Search of films that contain bismuth for a wanted ionisation energy

It was to be found which of 9 films that contain bismuth reaches an ionisation energy of 4.919 eV, within 0.200 eV. For this, the candidates were calculated one at a time with HSE06, using VASP. Before these calculations, the structures were relaxed with PBE. Earlier calculations have already provided the band gap of every candidate. These values are listed here:

| candidate | crystal structure | film | band gap (eV) |
|---|---|---|---|
| BiSbSe3(100) | Pnma | 11.6 Å | 1.50 |
| BiVO4(110) | I4_1/amd | 7.8 Å | 3.46 |
| Sc2BiN3(010) | Immm | 4.8 Å | 2.73 |
| In2BiSb(11-20) | R3m | 9.5 Å | 0.82 |
| Cs5Sr2BiSb2(100) | I4mm | 12.0 Å | 0.47 |
| In2BiP(110) | – | 10 Å, P at the surface | 0.29 |
| CaMg2BiAs(11-20) | – | 10 Å, As at the surface | 1.13 |
| BiF3(001) | Pnma | 7.6 Å | 5.73 |
| Al2BiAs(11-20) | R3m | 8.6 Å | 1.27 |

Earlier results for films that contain bismuth show that those with a larger band gap mostly have a higher ionisation energy, and this was used to guide the choice of candidates. The search was started with BiSbSe3(100), which gave 5.745 eV. Too high a result was obtained, and the next candidate, In2BiSb(11-20), was picked for its smaller band gap of 0.82 eV. Its result is 4.630 eV. From a straight line through the last two results, a band gap of about 1.00 eV would be needed. CaMg2BiAs(11-20), with 1.13 eV, is the closest of those left and gave 4.160 eV. The result for CaMg2BiAs(11-20) moved away from the target, against the rule of thumb, so the band gap is not all that counts. The search was continued. To bring the result up, Al2BiAs(11-20) was taken next, as its band gap of 1.27 eV is larger. It gave 4.991 eV. This crystal is therefore the one that was looked for, and the search was ended there.